**Strain along [0001] under uniaxial stress needed for a given density in BaTiO3 (R3m)**

At what strain along [0001] under uniaxial stress is the density of BaTiO3 (R3m) equal to 6.131 g/cm³, within 0.010 g/cm³? PBEsol calculations in SIESTA give the answer. The available settings are -4.5, -3, -1.5 and 0 %, and no others can be run.

A run at 0 % yields 6.056 g/cm³. The value so far is too low. Since stretching a crystal usually lowers its density, the next setting is -1.5 %. It gives 6.128 g/cm³. That result is close enough to 6.131 g/cm³. The search stops after two runs.